# A screen of crystals of space group C2 for a target volume per atom

Among 13 crystals of space group C2, one with a volume per atom of 16.5 Å³ is sought. The tolerance is 0.2 Å³. Calculations run one by one with the chgnet package and CHGNet 0.3.0. The following table lists each candidate with its mean atomic mass.

| candidate | mean atomic mass (u) |
|---|---|
| V2In2S3O3 | 48 |
| SiGeO4 | 27 |
| Si2GeO6 | 25 |
| Nb6AsP5 | 66 |
| YScSi2O7 | 27 |
| TiSi2O6 | 22 |
| MgGa2Se2S2 | 55 |
| CO2 | 15 |
| Li2HfWO6 | 47 |
| LaScHf2O7 | 59 |
| SiGe3O8 | 31 |
| TiGe2O6 | 32 |
| Au2BiAsO8 | 67 |

Earlier results for crystals of space group C2 show a trend. Those with a higher mean atomic mass mostly have a larger volume per atom. This guides the choice of candidate. First, Si2GeO6 is calculated. It gives 13.8 Å³. A result that is too low calls for a higher mean atomic mass. The candidate TiGe2O6 has 32 u. It yields 16.2 Å³. The result falls short. Next comes Li2HfWO6, with a higher mean atomic mass of 47 u. The calculation gives 12.8 Å³. The calculation for Li2HfWO6 did not bring the target closer. Clearly the mean atomic mass does not decide alone. The search continues. A result that is too low calls for a higher mean atomic mass. The candidate Nb6AsP5 has 66 u. It yields 16.4 Å³. With this result the search is complete after four runs. This crystal is the answer.